Searching crystals that contain lead for a target minimum direct gap

Which of 11 crystals that contain lead has a minimum direct gap of 1.31 eV, within 0.10 eV? We calculate the minimum direct gap for one candidate at a time, with PBE in FLEUR. Before these calculations, the structures had been relaxed with PBEsol. Here are the candidates with their mean atomic mass, which is already known.

```
candidate   structure  mean atomic mass (u)
CdPbS2         Pmn2_1                 95.93
YbPbS2           R-3m                111.09
BaPbO3           Imma                 78.51
Ba2TiPbO6      P4/mmm                 62.57
CaPbS2           R-3m                 77.85
MgPbSe2          R-3m                 97.36
SrZrHfPbO6      F-43m                 66.05
Ti2SnPb3O9     P4/mmm                 65.34
BaHf2PbO6        Pmm2                 79.75
Ba3Pb2O7       I4/mmm                 78.20
Pb2TeS           R-3m                143.51
```

A rule of thumb guides the next pick. In earlier results for crystals that contain lead, those with a higher mean atomic mass mostly have a smaller minimum direct gap.

The search begins with BaPbO3. The calculation gives 0.26 eV.

That falls short. Next is Ba2TiPbO6, whose mean atomic mass is lower at 62.57 u. The calculation yields 1.25 eV.

The result is within the tolerance of the target value. This crystal is the answer.